I used SevenNet-0 in SevenNet to find which of 14 crystals that contain aluminium reaches a longitudinal speed of sound of 4.87 km/s. The tolerance was 0.20 km/s, and each run covered one candidate.

Each candidate's mean atomic mass is already available. I list them below.

| candidate | structure | mean atomic mass (u) |
|---|---|---|
| AlN | zinc blende | 20.5 |
| Sc8AlGaN10 | P-1 | 29.8 |
| ScAlO3 | R32 | 24.0 |
| Zr3Hf4Al | P-6m2 | 126.8 |
| Al6NiCuPt2 | P3m1 | 67.4 |
| Al4SbAsP2 | P-42m | 45.8 |
| LuAl2BiO6 | R3 | 53.4 |
| TiAl12 | Im-3 | 28.6 |
| TiAl2Ir | I-4m2 | 73.5 |
| LuScAl2S6 | P2_1/c | 46.6 |
| AlGa2F9 | P-3m1 | 28.1 |
| Al4As3P | P3m1 | 45.5 |
| Al12Sb2AsP9 | Cm | 38.4 |
| AlGaCdS4 | I-4 | 48.2 |

Earlier results for crystals that contain aluminium show that those with a higher mean atomic mass mostly have a lower longitudinal speed of sound. I used that to choose among the candidates.

The first candidate is LuAl2BiO6. Its longitudinal speed of sound comes out as 5.59 km/s. The result is above the target. I moved to a crystal with a higher mean atomic mass, Al6NiCuPt2 with 67.4 u. It comes out at 4.95 km/s. So this is the crystal that meets 4.87 km/s.